The target is a density of 5.557 g/cm³, with a tolerance of 0.300 g/cm³, among 11 crystals of space group Cmcm that contain germanium. Each candidate is calculated separately with PBEsol in VASP.

The mean atomic mass is already known for every candidate and is listed below.

| candidate | mean atomic mass (u) |
|---|---|
| Li2La2Ge3 | 72.80 |
| V3GeN | 47.89 |
| Ni3SiGe | 55.36 |
| TaGe | 126.79 |
| ZnGe2O5 | 36.33 |
| GeH4 | 15.33 |
| LaCoGe2 | 85.78 |
| ZrGe | 81.93 |
| Pt3SiGe | 137.19 |
| YGe | 80.77 |
| Ge3Pb | 106.27 |

The choice follows a trend seen in earlier results for crystals of space group Cmcm that contain germanium: those with a higher mean atomic mass mostly have a higher density as well. For Ge3Pb, the first candidate, the result is 6.444 g/cm³. Too high. The next candidate is LaCoGe2, whose mean atomic mass is lower at 85.78 u, and it gives 7.636 g/cm³. The value for LaCoGe2 went away from the target despite its mean atomic mass, so that property alone does not settle it. The search goes on from here. To bring the value down, the next candidate has a lower mean atomic mass: Ni3SiGe (55.36 u). The result is 7.556 g/cm³. To bring the value down, the next candidate has a lower mean atomic mass: ZnGe2O5 (36.33 u). The result is 5.584 g/cm³. The value is acceptably close to 5.557 g/cm³, which makes this crystal the answer.